Finding the biaxial strain in the (001) plane that gives Ba2NbInO6 (P4/mmm) its wanted mean nearest-neighbour distance

At which biaxial strain in the (001) plane does the mean nearest-neighbour distance of Ba2NbInO6 (P4/mmm) reach 2.2085 Å, within 0.0009 Å? Calculations with PBE in Quantum ESPRESSO answer this. Only the settings -1, -0.5, 0, +0.5 and +1 % are available for a run, and the search stays within them.

We start at 0 % and obtain 2.1999 Å.

The current result is too low. Since stretching a crystal usually moves its atoms apart, the next run moves to +0.5 %, which gives 2.2045 Å.

A straight line through the last two runs reaches the target at about +0.93 %. The nearest available setting is +1 %, and it gives 2.2091 Å.

This lies within the tolerance, so the search stops after three runs.